We want the lattice parameter a of ZnSnO2 (P4mm) at 3.882 Å, within 0.001 Å, and need the pressure that gets us there. Method: PBE+D3(BJ), program: VASP. The available settings are limited to 0, 0.5, 1, 1.5 and 2 GPa, and the answer must be sought among these.

The first run, at 0 GPa, gives 3.888 Å.

The value so far is too high. Since pressure usually shortens the lattice parameters, the next run uses 0.5 GPa, which gives 3.882 Å. This falls within the tolerance of the target, and the search ends after two runs.